This entry records a search among 16 crystals that contain tungsten for one with a Drude plasma energy of 7.4 eV, within 0.2 eV. Candidates are calculated one after another with PBEsol, using Quantum ESPRESSO. Earlier calculations give the following volume per atom for the candidates:

| candidate | volume per atom (Å³) |
|---|---|
| TaW2Mo (P4/mmm) | 16.0 |
| WMo (CsCl type) | 15.5 |
| AlWAsC (P3m1) | 15.8 |
| PtIrWMo (Pmmm) | 14.8 |
| VWN (P4/nmm) | 10.9 |
| NbW (Cmme) | 16.4 |
| Nb2W (I4/mmm) | 16.8 |
| TiWC (I-4m2) | 12.6 |
| WMoGeC (P3m1) | 12.8 |
| PtWGe2 (Heusler) | 14.9 |
| WSiGe (I4mm) | 14.1 |
| V2W (I4/mmm) | 13.8 |
| HfWC2 (P-3m1) | 11.6 |
| TiW2 (CdI2 type) | 15.6 |
| TaW3 (Cmmm) | 16.1 |
| AlWCN (P3m1) | 11.7 |

Earlier results for crystals that contain tungsten show that those with a larger volume per atom mostly have a higher Drude plasma energy, which guides the choice of candidate. AlWAsC is tried first and gives 6.6 eV. Too low, so Nb2W is chosen next for its larger volume per atom of 16.8 Å³. Its result is 7.8 eV. A straight line through the last two results puts the target at a volume per atom of about 16.5 Å³. Of the candidates left, NbW comes nearest (16.4 Å³), and it gives 7.3 eV. With this result the crystal sought has been found, and the search ends.